**Finding the share of Se replaced by Te at which PbSe (rock salt) reaches a target mean nearest-neighbour distance**

We sought the share of Se replaced by Te at which the mean nearest-neighbour distance of PbSe (rock salt) reaches 3.05 Å, within 0.01 Å, using PBEsol calculations in GPAW 26.7.0. Runs can be carried out only at 0, 25, 50, 75 and 100 %, with no intermediate settings.

At 50 %, the initial run returns 3.13 Å.

Being too high, this value called for a second run to establish the direction, and at 25 % we find 3.09 Å.

The last step went in the right direction but not far enough, so we continued further to 0 %, which gives 3.05 Å.

With 3.05 Å at 0 %, the target of 3.05 Å is reached after three runs.